### Finding the pressure that gives CsO (Immm) the wanted density

For CsO (Immm), we search for the pressure that gives a density of 4.66 g/cm³ within 0.03 g/cm³, calculating each setting with PBE in VASP 6.6.1. Keep in mind that calculations are available only at 0, 1, 2 and 4 GPa, so the answer has to be one of these settings.

At 0 GPa, the first calculation yields 4.47 g/cm³. So far the result is too low. Recall that pressure raises the density. Following that, we try 2 GPa next and obtain 4.85 g/cm³. A straight line through the last two runs reaches the target at about 1.0 GPa. The nearest available setting is 1 GPa, which gives 4.68 g/cm³. The result lies within the tolerance, and we are done.

To close, the table shows all runs in the order in which they were made.

| pressure (GPa) | density (g/cm³) |
|---|---|
| 0 | 4.47 |
| 2 | 4.85 |
| 1 | 4.68 |